**Finding the pressure that gives HgF2 (fluorite) a chosen volume per atom**

At which pressure does the volume per atom of HgF2 (fluorite) come to 14.379 Å³? The tolerance is 0.070 Å³. To answer this, I ran SevenNet-l3i5+D3(BJ) calculations in SevenNet 0.13.0. We were limited to runs at 0, 2.5, 5 and 10 GPa.

The first calculation is at 0 GPa. The result is 14.717 Å³. So far the result is too high. Since pressure lowers the volume per atom, the next setting should be 5 GPa. The run with 5 GPa gives 14.020 Å³. A linear estimate from the last two runs puts the target near 2.4 GPa. The closest setting I can use is 2.5 GPa. The result there is 14.347 Å³. This value is close enough to 14.379 Å³. No further runs are needed.